The aim was to identify the biaxial strain in the (110) plane at which MgZn2O3 (I-4m2) has a mean nearest-neighbour distance of 1.9561 Å, within 0.0004 Å. To this end, LDA calculations were carried out with CP2K 2026.2. The available settings are restricted to -1, 0, +1 and +2 %.

A value of 1.9592 Å resulted from the initial run at 0 %.

The value obtained so far was too high. Since stretching a crystal usually moves its atoms apart, the search moved to −1 %, which gave 1.9563 Å. The target of 1.9561 Å is thus met within the tolerance, and the search was concluded after two runs.